Aim: find the pressure at which ThAu2 (P6/mmm) has a change in volume per atom of -1.25 % (tolerance 0.20 %). Method: AM05, run in VASP. Calculations are limited to the settings 1.5, 3, 4.5 and 6 GPa.

At 6 GPa the result is -4.60 %. A value below the target at the end of the range leaves only one direction open. The run with 4.5 GPa comes next and gives -3.54 %. The last two runs, joined by a straight line, meet the target at roughly 1.3 GPa. Using 1.5 GPa, the nearest available, gives -1.24 %. Inside the tolerance, so search finished. Total: three runs.

Summary of the runs above, earliest first.

| pressure (GPa) | change in volume (%) |
|---|---|
| 6 | -4.60 |
| 4.5 | -3.54 |
| 1.5 | -1.24 |